Searching crystals that contain lithium for a target band gap

The task is to find which of 11 crystals that contain lithium has a band gap of 1.76 eV, within 0.30 eV. The band gap is calculated for one candidate at a time, with HSE06 in the unnamed plane-wave code. The structures used here come from an earlier relaxation with PBEsol. The table below gives the known mean atomic mass of each candidate.

| candidate | structure | mean atomic mass (u) |
|---|---|---|
| Li2MnN2 | P-3m1 | 19 |
| LiInO2 | R-3m | 38 |
| LiVI2F | P2/m | 66 |
| LiAlO2 | R-3m | 16 |
| LiCdBi | P4/nmm | 109 |
| LiGdSe2 | R-3m | 81 |
| LiZn2O3 | C2/c | 31 |
| LiH2N | I-4 | 6 |
| LiYSe2 | R-3m | 63 |
| LiAlO2 | P4_12_12 | 16 |
| LiGaO2 | R-3m | 27 |

Earlier results for crystals that contain lithium show a trend. Those with a higher mean atomic mass mostly have a smaller band gap. This guides the choice. The rule applies only to crystals that contain lithium.

First candidate: LiInO2. The calculation gives 3.92 eV. That is too high. The next candidate has a higher mean atomic mass. It is LiYSe2, with a mean atomic mass of 63 u. It gives 2.23 eV. A straight line through the last two results puts the target at a mean atomic mass of about 70 u. Of the remaining candidates, LiVI2F comes nearest, at 66 u. It gives 2.87 eV. For LiVI2F, the value went the wrong way. The rule of thumb failed here. The mean atomic mass alone does not decide. The search continues. To bring the value down, we need a higher mean atomic mass. LiGdSe2 has 81 u and gives 1.80 eV. This crystal is the one sought. The search ends.